The 12 crystals of space group P-3m1 that contain nitrogen are searched for a density of 7.698 g/cm³, within 0.300 g/cm³, by calculating one candidate at a time with MACE-MPA-0 in MACE 0.3.16.

The candidates, with their known mean atomic mass:

```
candidate   mean atomic mass (u)
Sc5InN6                     35.3
TiVN2                       31.7
TiMo3C2N2                   48.5
TiVMo6N8                    49.2
Hf2VN3                      75.0
VCrMo2N4                    43.9
Al2InN3                     35.1
ZrHf2CN2                    81.4
Hf8Al2C3N3                  97.5
HfNb2N3                     67.7
Ti3NO2                      31.6
HfTaN2                      96.9
```

The choice is guided by earlier results for crystals of space group P-3m1 that contain nitrogen: where the mean atomic mass is higher, the density is mostly higher as well.

Starting with Ti3NO2 gives 5.355 g/cm³. To bring the value up, TiVMo6N8 with a higher mean atomic mass (49.2 u) is calculated next: 8.294 g/cm³. A straight line through the last two results puts the target at a mean atomic mass of about 45.6 u. Of those left, VCrMo2N4 comes nearest (43.9 u) and gives 7.775 g/cm³. The value falls inside the tolerance, so the search stops with this crystal.